## The mean nearest-neighbour distance of MgZn2CdS4 (P3m1) as a function of strain along [0001] under uniaxial stress

Using PBEsol in the unnamed code, we search for the strain along [0001] under uniaxial stress that gives MgZn2CdS4 (P3m1) a mean nearest-neighbour distance of 2.3556 Å, within a tolerance of 0.0010 Å. Keep in mind that the runs are limited to -3, -1.5, 0, +1.5 and +3 %.

Starting at 0 %, we obtain 2.3616 Å. We are too high at the moment. Recall that stretching a crystal usually moves its atoms apart. Following that, we try −1.5 % next, which gives 2.3558 Å. This lands close enough to 2.3556 Å, and we stop.